## Search over the biaxial strain in the (001) plane for a target band gap of ZnTe (zinc blende)

For ZnTe (zinc blende), the biaxial strain in the (001) plane was varied to bring the band gap to 2.279 eV, within 0.004 eV. Each run was a G0W0@PBE calculation in VASP 6.6.1. The atomic positions and cell shapes came from an earlier relaxation with PBEsol. The only settings at which runs could be carried out were -0.8, 0, +0.8 and +1.6 %.

At +1.6 %, the first calculation gave 2.099 eV. With the first result too low at the outermost setting, only one direction was left to search. I then ran +0.8 %, and it gave 2.183 eV.

A linear estimate based on the last two runs gave about −0.11 %. The run at the nearest available setting, 0 %, gave 2.269 eV. Since the last step moved toward the target without reaching it, the next run was made further on, at −0.8 %, and gave 2.287 eV. No setting met the tolerance. Neighbouring settings −0.8 % and 0 % gave results on either side of 2.279 eV, yet both were too far from it. Of the two, −0.8 % came closest with 2.287 eV. Interpolating linearly between them gave an estimate of about −0.44 %.

The table below gives every run that was made, in the order in which it was done.

| strain (%) | band gap (eV) |
|---|---|
| 1.6 | 2.099 |
| 0.8 | 2.183 |
| 0 | 2.269 |
| −0.8 | 2.287 |